**Films that contain cobalt with a desired net spin moment per atom**

Which of 10 films that contain cobalt has a net spin moment per atom of 0.385 μB, within 0.060 μB? We calculate the net spin moment per atom one candidate at a time with revPBE in SIESTA 5.4.2. Structures were relaxed beforehand with PBEsol.

Each candidate's density of states near the Fermi level, taken from earlier calculations, is listed in the table.

```
candidate       crystal structure                    film  DOS within 0.2 eV of the Fermi level (states/eV per atom)
CoCuPt2(110)                 Pmmm                   4.3 Å                                                      1.062
Fe2Co3Ni3(111)                  –  8 Å, Co at the surface                                                      0.933
CoCu3Ag(010)                 Imm2                   7.2 Å                                                      0.830
FeCoNi(100)                  I4mm                   4.9 Å                                                      1.178
FeCo4(110)                 I4/mmm                   3.5 Å                                                      1.180
ZrTiCoSi2(100)              I-4m2                   7.5 Å                                                      0.679
MnCoNiPd(110)                Pmm2                   6.4 Å                                                      0.880
FeCoO2(110)                P4/mmm                   6.3 Å                                                      0.908
CoNiPd(11-20)                P3m1                   5.2 Å                                                      1.163
AlCo(10-10)                  R-3m                   4.6 Å                                                      0.683
```

Among films that contain cobalt, a higher density of states near the Fermi level has mostly gone with a larger net spin moment per atom in earlier results, and this guides the search.

The calculation begins with Fe2Co3Ni3(111) and yields 1.585 μB. To lower the result, the next candidate has a lower density of states near the Fermi level: ZrTiCoSi2(100) at 0.679 states/eV per atom, yielding 0.158 μB. The linear estimate is a density of states near the Fermi level of about 0.719 states/eV per atom. AlCo(10-10), whose density of states near the Fermi level is 0.683 states/eV per atom, comes nearest and gives 0.425 μB. This crystal fulfils the requirement, and the search is complete after three runs.